## Screening crystals that contain lutetium for a specified refractive index at 589 nm

Which of 11 crystals that contain lutetium has a refractive index at 589 nm of 4.48, within 0.08? The refractive index at 589 nm is calculated with PBEsol in VASP, one candidate at a time.

Values of the band gap, taken from earlier calculations, are listed for all candidates.

```
candidate   structure  band gap (eV)
LaLuO3           Pnma            4.2
LaLu2YO6       Pmn2_1            4.4
Lu3ScSb4        Pm-3m            0.0
LaLu4Y3O12         Pm            4.3
LuScC3N6           Cm            1.9
LaLuAl2O6       P-3m1            3.2
Lu3AlN          Pm-3m            0.0
LuYN2           P-3m1            0.0
LuYO3            Pnma            4.2
Lu2YAlN        P4/mmm            0.0
Lu2NbVO8           C2            2.6
```

Earlier results for crystals that contain lutetium show that a larger band gap mostly goes with a lower refractive index at 589 nm. This guides the choice of candidates. For LaLu4Y3O12, the first candidate, the refractive index at 589 nm is 2.25. The value lies below the target, so Lu3AlN is chosen for its smaller band gap, 0.0 eV. It yields 4.51. This meets the target within the tolerance, so the search ends here with this crystal.